**A wanted minimum direct gap among crystals that contain calcium**

One candidate at a time, HSE06 calculations in VASP give the minimum direct gap of 14 crystals that contain calcium until one reaches 2.19 eV, within 0.10 eV. Known from earlier calculations, the formation energy values of the candidates are as follows.

| candidate | structure | formation energy (eV/atom) |
|---|---|---|
| Ca6GeO8 | Fm-3m | -2.8033 |
| Ca2HgC3N6 | C2/m | -0.4598 |
| BaCaSn2O6 | P4/mmm | -2.2355 |
| CsCaI3 | Cmcm | -1.8415 |
| CaNbNO2 | P4mm | -2.3836 |
| CaHf2PbO6 | Imm2 | -3.0888 |
| CaGe2PbO6 | Fm-3m | -1.8164 |
| CaTiO3 | I4/mcm | -3.3056 |
| CaSnO3 | I4/mcm | -2.2776 |
| CaHfN2 | I4_1/amd | -1.5886 |
| Ca2SnO4 | I4/mmm | -2.4284 |
| Sr2CaTe3 | P-3m1 | -1.9070 |
| Ca2ZrO4 | I4/mmm | -3.1980 |
| CaSi2O5 | C2/c | -3.0143 |

For crystals that contain calcium, a higher formation energy has mostly come with a smaller minimum direct gap in earlier results, and the choice uses this.

1. To begin, BaCaSn2O6 was calculated. It gives 3.13 eV.
2. Too high. A crystal with a higher formation energy comes next: CaGe2PbO6, at -1.8164 eV/atom. It gives 2.24 eV.

The search ends here, after two runs. This crystal is the one sought.